We seek the biaxial strain in the (0001) plane that brings the band gap of PBr3 (P6_3) to 4.701 eV. The tolerance is 0.007 eV. Calculations use PBE0 in PySCF. All geometries had been optimized with r2SCAN+D3(BJ) before this work. Calculations are available only at -1, -0.5, 0, +0.5 and +1 %.

The first run, at 0 %, gives 4.737 eV. The value lies above the target. A second run, at −0.5 %, gives 4.700 eV and shows the direction. This value is close enough to 4.701 eV. The search is complete after two runs. Interpolated, the setting for exactly 4.701 eV is about −0.486 %.